## Finding a crystal of chosen band gap among crystals with the rock-salt structure

The aim is to find, among 10 crystals with the rock-salt structure, one with a band gap of 2.76 eV, to within 0.10 eV. The band gap is calculated with HSE06@PBE in GPAW, one candidate at a time. All structures were relaxed with r2SCAN before these calculations.

The mean atomic mass of each candidate is already known and is listed below.

\begin{tabular}{lr}
\hline
candidate & mean atomic mass (u) \\
\hline
BaSe & 108 \\
NaI & 75 \\
SrS & 60 \\
BaS & 85 \\
RbCl & 60 \\
BaTe & 132 \\
KCl & 37 \\
BaO & 77 \\
CaO & 28 \\
MgSe & 52 \\
\hline
\end{tabular}

Among crystals with the rock-salt structure, a higher mean atomic mass has mostly gone with a smaller band gap in earlier results. The choice follows this.

The search starts with BaO, which gives 3.51 eV. As the value is above the target, BaS is chosen next for its higher mean atomic mass of 85 u. It yields 3.12 eV. Too high, so the search moves to a higher mean atomic mass and takes BaSe, with 108 u. The result is 2.81 eV. This crystal is the one sought, and the search ends.